Searching crystals that contain platinum for a target density

Which of 9 crystals that contain platinum has a density of 18.0 g/cm³, within 0.3 g/cm³? We calculate density for one candidate at a time, at the PET-OMat-S level with UPET.

Each candidate's mean atomic mass, available beforehand, is tabulated below.

| candidate | mean atomic mass (u) |
|---|---|
| Mn2Fe3Ni4Pt3 (Pm) | 91.45 |
| LaNiPtSi2 (I4mm) | 89.77 |
| FeNiCu5Pt (Amm2) | 78.42 |
| Y2PdPtBi2 (R3m) | 149.55 |
| Fe3NiPt (P4mm) | 84.26 |
| Hf4CdPt (C2/m) | 170.24 |
| FeCoPt2 (Pmmm) | 126.23 |
| FeNi2Pt (Pmma) | 92.08 |
| MnCoPt6 (P4/mmm) | 160.54 |

Among crystals that contain platinum, a higher mean atomic mass has mostly gone with a higher density in earlier results. The choice of candidates follows this trend.

1. For FeNi2Pt, the first candidate, the calculated density is 12.3 g/cm³.
2. A higher mean atomic mass is needed, and MnCoPt6 (160.54 u) is calculated next, returning 17.9 g/cm³.

With this, the crystal sought is found after two runs.